**Finding a crystal with a chosen longitudinal speed of sound among crystals that contain oxygen**

Among 13 crystals that contain oxygen, we are looking for one whose longitudinal speed of sound is 8.1 km/s, to within 0.2 km/s. Each candidate is calculated in turn with PBEsol in VASP.

Earlier calculations give us a starting point: the volume per atom of each candidate, shown in the table below.

```
candidate    structure  volume per atom (Å³)
BaMgAg2P2O8      P-3m1                 12.35
ZnCdRh4O8        F-43m                 11.52
ScInSi2O7           C2                 11.80
Hf2GeSnO8         P2/m                 11.61
NbAlO4            C2/c                  9.39
KYO2              R-3m                 15.74
Y2AlGaO6         P-6m2                 11.98
Ba2ZrPdO6        Fm-3m                 13.45
Sr2ZnTeO6        Fm-3m                 12.56
Sr2TaAlO6       P4/mmm                 12.01
Mg4TiSnO8        F-43m                 10.90
KPTeH2O3            Cm                 16.26
Cs3AgO        P6_3/mmc                 38.55
```

Earlier results show that, for crystals that contain oxygen, the longitudinal speed of sound is mostly lower where the volume per atom is larger. This is the rule we use to pick candidates.

The search opens with Sr2TaAlO6, whose calculated longitudinal speed of sound is 7.2 km/s. The value lies below the target, so we turn to NbAlO4, whose volume per atom of 9.39 Å³ is smaller. It comes out at 8.2 km/s. This is the crystal we were looking for.